### Finding the pressure that gives MoP (WC type) a chosen lattice parameter c

Using the unnamed code with PBEsol, we search for the pressure at which MoP (WC type) reaches a lattice parameter c of 3.1610 Å, within 0.0020 Å. Calculations are available only at the following settings: 0, 4, 8 and 16 GPa.

Our starting point is 0 GPa, which gives 3.1711 Å. The value so far is too high. Since pressure usually shortens the lattice parameters, the next setting should lie on the side this indicates, so we try 4 GPa. It gives 3.1610 Å. That is close enough to 3.1610 Å, and the search stops after two runs.